Goal: a mean nearest-neighbour distance of 2.2710 Å ± 0.0006 Å for Ba2SnPbO6 (P4/mmm), by varying the strain along [100] under uniaxial stress. Calculations: MACE-MPA-0, MACE. Only the settings -1.5, -0.75, 0, +0.75 and +1.5 % are available for runs.

A first run at +0.75 % yields 2.2828 Å. Because stretching a crystal usually moves its atoms apart, a value that is too high calls for -0.75 %. Result: 2.2767 Å.

The last two runs, joined by a straight line, point to about -2.15 %. At -1.5 %, the closest available, the result is 2.2708 Å. -1.5 % meets the target with 2.2708 Å. Total: three runs.

Each run described so far appears below, first to last.

\begin{tabular}{lr}
\hline
strain (\%) & mean nearest-neighbour distance (Å) \\
\hline
0.75 & 2.2828 \\
-0.75 & 2.2767 \\
-1.5 & 2.2708 \\
\hline
\end{tabular}